Among 11 crystals of space group I4/mcm, the aim is to find one with a density of states near the Fermi level of 0.286 states/eV per atom, within 0.030 states/eV per atom. The density of states near the Fermi level is calculated with r2SCAN in VASP 6.6.1, one candidate at a time. The crystal structures were relaxed beforehand with PBE. The mean atomic mass of each candidate needs no new calculation. It is given in the table below.

```
candidate  mean atomic mass (u)
Ta2Ni                       140
Hf2Ge                       143
SrRuO3                       47
MnSn2                        97
Zr2Ni                        80
KAgF3                        41
CuRh2                        90
Ga2Au                       112
CsAgF3                       60
RbAgF3                       50
Al2Cu                        39
```

In crystals of space group I4/mcm, the density of states near the Fermi level has mostly increased with the mean atomic mass in earlier results. The search relies on this tendency when choosing candidates. First, KAgF3 is examined. Its density of states near the Fermi level is 0.248 states/eV per atom. Too low a value calls for a higher mean atomic mass. The candidate SrRuO3, with 47 u, is calculated next and gives 0.270 states/eV per atom. This crystal meets the target of 0.286 states/eV per atom within the tolerance. Two runs were needed in total.